**Using pressure to adjust the volume per atom of SnSiO4 (C2)**

Calculations with LDA in VASP are used to answer one question: at which pressure does SnSiO4 (C2) reach a volume per atom of 14.994 Å³, within 0.200 Å³? Not every setting can be computed. The runs are limited to 0, 1.5, 3 and 6 GPa.

A first calculation at 0 GPa gives 17.295 Å³. Here the result is too high. Since pressure lowers the volume per atom, we can tell where to look rather than guess. The next run uses 1.5 GPa, and it yields 15.907 Å³. The last two runs define a straight line. It meets the target at about 2.5 GPa, so we take the nearest setting, 3 GPa. The result is 14.956 Å³. That is close enough to 14.994 Å³, and we can stop here.